Screening magnesium-doped crystals that contain sulfur for a target substitution energy

The task is to find, among 8 magnesium-doped crystals that contain sulfur, one with a substitution energy of −1.11 eV to within 0.03 eV. I run SevenNet-0 in SevenNet for one candidate after another.

The table gives the change in volume per atom of each candidate, taken from earlier calculations.

```
candidate   crystal structure                                                              defect  change in volume (%)
ZnCr2S4                spinel                                          Mg-doped, cell of 28 atoms                  1.27
Cd6Se5S                    R3                                          Mg-doped, cell of 24 atoms                 −0.88
Li4SiGeS6                  Cm                                          Mg-doped, cell of 36 atoms                  0.09
Zn3CdSeS3                P3m1  Mg-doped, +3% biaxial strain in the (0001) plane, cell of 32 atoms                  0.42
PbS                 rock salt                                          Mg-doped, cell of 32 atoms                 −2.15
ZnS               zinc blende                                          Mg-doped, cell of 32 atoms                  0.84
Ni3S4                   Fd-3m                                          Mg-doped, cell of 28 atoms                  3.39
Zn2Cd3HgS6                 Cm                                          Mg-doped, cell of 36 atoms                 −0.72
```

For magnesium-doped crystals that contain sulfur, earlier results link a larger change in volume per atom to a higher substitution energy in most cases. I pick candidates with this in mind. I start with Mg-doped Ni3S4, which gives −0.53 eV. Above the target. A crystal with a smaller change in volume per atom comes next, Mg-doped ZnS with 0.84 %, giving −1.12 eV. This is the crystal I was looking for, so the search ends here.